## Screening crystals of space group C2/m by mean nearest-neighbour distance

To find which of 12 crystals of space group C2/m has a mean nearest-neighbour distance of 2.670 Å, within 0.040 Å, we run SevenNet-l3i5 calculations in SevenNet 0.13.0 on one candidate at a time.

Each candidate's mean atomic mass is already available:

```
candidate   mean atomic mass (u)
YGa3Cu4O8                  42.52
Al4CdSnO8                  33.36
CaMnTe2                    87.55
Y6GaInN8                   51.88
V2Zn2O7                    31.33
CoPt2Rh                   138.00
Na6ZnAl2                   28.59
Ga3InN4                    47.50
Y4SbClO4                   57.68
LaInAu2O4                  88.96
Al3GaCu4O8                 33.30
NiCuPd2Sn4                101.24
```

Earlier results for crystals of space group C2/m show that those with a higher mean atomic mass mostly have a larger mean nearest-neighbour distance. We use this to guide the choice. The calculation for Al4CdSnO8, the first candidate, gives 1.917 Å. Too low. We pick a crystal with a higher mean atomic mass, LaInAu2O4 (88.96 u), and get 2.108 Å. Since the value is too low, the next candidate has a higher mean atomic mass: CoPt2Rh with 138.00 u, giving 2.679 Å. This is the crystal we were looking for.